MACE-MPA-0 calculations in MACE are run one candidate at a time to find which of 12 crystals with the spinel structure that contain selenium has a formation energy of −0.7757 eV/atom, within 0.0500 eV/atom.

Each candidate's volume per atom, known from earlier calculations, is given in the following table.

| candidate | volume per atom (Å³) |
|---|---|
| Zr2CuSe4 | 23.6 |
| ZnIn2Se4 | 25.7 |
| CuRh2Se4 | 20.2 |
| Al2CdSe4 | 23.4 |
| Mn2ZnSe4 | 21.8 |
| ZnFe2Se4 | 19.1 |
| Y2CdSe4 | 29.9 |
| V2ZnSe4 | 21.5 |
| Y2MgSe4 | 28.8 |
| In2CdSe4 | 27.6 |
| CaMn2Se4 | 25.2 |
| CaFe2Se4 | 22.2 |

For crystals with the spinel structure that contain selenium, earlier results indicate that the formation energy is mostly lower where the volume per atom is larger, which informs the choice of candidate.

The first candidate is Zr2CuSe4, with a formation energy of −1.1016 eV/atom. V2ZnSe4 follows, as its volume per atom of 21.5 Å³ is smaller and the last result was too low. The result is −0.6642 eV/atom. CaFe2Se4 follows, as its volume per atom of 22.2 Å³ is larger and the last result was too high. The result is −0.5039 eV/atom. Contrary to the rule of thumb, the value for CaFe2Se4 is further from the target, so more than volume per atom matters. The search proceeds. Al2CdSe4 follows, as its volume per atom of 23.4 Å³ is larger and the last result was too high. The result is −0.7750 eV/atom. Here the result falls within the tolerance, identifying this crystal as the one looked for.